Target: an effective electron mass of 0.68 mₑ, within 0.03 mₑ, among 11 crystals of space group P-3m1. Each candidate is calculated in turn with r2SCAN in the unnamed code. For each candidate, the band gap is already known from earlier calculations:

| candidate | band gap (eV) |
|---|---|
| MgZn2P2 | 0.9 |
| ScGaCu2O4 | 1.4 |
| LaSc2BiO6 | 1.8 |
| ScGa2InS6 | 0.4 |
| Ba3SrNb2O9 | 3.5 |
| Zr2HfO6 | 3.9 |
| Ba3HfTi2O9 | 2.6 |
| Ba3SeS2 | 2.5 |
| Ba3Nb2MnO9 | 1.1 |
| SrPbO2 | 1.2 |
| BaSr2MgGe2O8 | 4.7 |

Guided by earlier results for crystals of space group P-3m1, where a larger band gap mostly came with a larger effective electron mass, the search picks candidates accordingly. Run 1: Zr2HfO6, with 0.96 mₑ. Next, Ba3HfTi2O9, picked for its smaller band gap of 2.6 eV because the last value was too high. It returns 0.70 mₑ. Since this crystal fits, the search stops after two runs.